Out of 8 crystals that contain gold, we look for a crystal whose shear modulus comes to 16.43 GPa, allowing 1.00 GPa. Its shear modulus is computed candidate by candidate with PET-OMat-S in UPET 0.3.1.

The volume per atom of every candidate is already known from earlier calculations, as the following table shows.

```
candidate    structure  volume per atom (Å³)
ZnAgAuGeTe4         P2                  31.2
Cu4AuPd3          Pmm2                  14.0
La2AuPt3Sn4       Amm2                  23.8
AgAuSn2           P3m1                  24.0
ZnAu2GeTe4         I-4                  31.0
Fe4Co2AgAu        Pmmm                  13.3
CoAuSn2             R3                  20.2
YAuS2             P3m1                  24.7
```

In earlier results for crystals that contain gold, a larger volume per atom has mostly been accompanied by a lower shear modulus. We use this trend to decide which of the candidates to examine.

The search begins with ZnAu2GeTe4, which yields 17.58 GPa. Since the value lies above the target, we turn to a crystal with a larger volume per atom, namely ZnAgAuGeTe4 with 31.2 Å³, and obtain 16.07 GPa. This is within the tolerance around the target of 16.43 GPa, so the crystal sought has been found.